I want the density of ZrTi2VSi4 (Pmmm) to come to 5.21 g/cm³, within 0.02 g/cm³, and I search for the pressure that achieves this with PET-OMAD-S calculations in UPET. Runs are available at 0, 3, 6 and 12 GPa and at no other setting.

I start at 0 GPa and get 4.98 g/cm³. With the value too low, I look at what we know: pressure raises the density. This points me to 3 GPa, and that run gives 5.10 g/cm³. According to a linear estimate from the last two runs, about 5.8 GPa should hit the target. The nearest available choice is 6 GPa. It yields 5.20 g/cm³. That is close enough to 5.21 g/cm³, and the search ends.